Using PBEsol in Quantum ESPRESSO, the elastic constant C11 of 13 crystals of space group P3m1 that contain sulfur is calculated one at a time until one comes to 61 GPa, within 3 GPa.

Here is the formation energy of each candidate, as known from earlier calculations:

<table>
<tr><th>candidate</th><th>formation energy (eV/atom)</th></tr>
<tr><td>Cd3Te2S</td><td>-0.411</td></tr>
<tr><td>MgHgS2</td><td>-0.792</td></tr>
<tr><td>MgCdHgS3</td><td>-0.738</td></tr>
<tr><td>Hg6Te3Se2S</td><td>-0.124</td></tr>
<tr><td>Mg3Se2S</td><td>-1.272</td></tr>
<tr><td>Zn6Te3Se2S</td><td>-0.502</td></tr>
<tr><td>Zn4Te2SeS</td><td>-0.509</td></tr>
<tr><td>Cd6Te3Se2S</td><td>-0.443</td></tr>
<tr><td>MgZnHgS3</td><td>-0.779</td></tr>
<tr><td>ZnBeS2</td><td>-0.917</td></tr>
<tr><td>ZnHgS2</td><td>-0.463</td></tr>
<tr><td>Zn2BeS3</td><td>-0.879</td></tr>
<tr><td>MgZnCd2S4</td><td>-0.855</td></tr>
</table>

The choice was guided by earlier results for crystals of space group P3m1 that contain sulfur, where those with a higher formation energy mostly had a lower elastic constant C11.

I started with ZnBeS2, which gave 143 GPa. The result lies above the target. The next candidate was Hg6Te3Se2S, with a higher formation energy of -0.124 eV/atom, and it gave 63 GPa. That matches the target of 61 GPa within the tolerance, so this is the crystal I was looking for. It took two runs to find it.